## Finding the biaxial strain in the (001) plane at which WMoSi4 (P2) has the desired in-plane stress

For WMoSi4 (P2), the biaxial strain in the (001) plane is sought at which the in-plane stress equals −12.9 GPa to within 1.0 GPa. The calculations use PET-OMat-S in UPET 0.3.1. Only the settings -3, -1.5, +1.5 and +3 % are available for runs.

The first run, at −1.5 %, gives −5.7 GPa.

The value obtained is too high. Physically, more stretching needs more tensile stress. The search accordingly proceeds to −3 %, with a result of −12.7 GPa. The result lies within the tolerance of the target value, so the search is complete after two runs.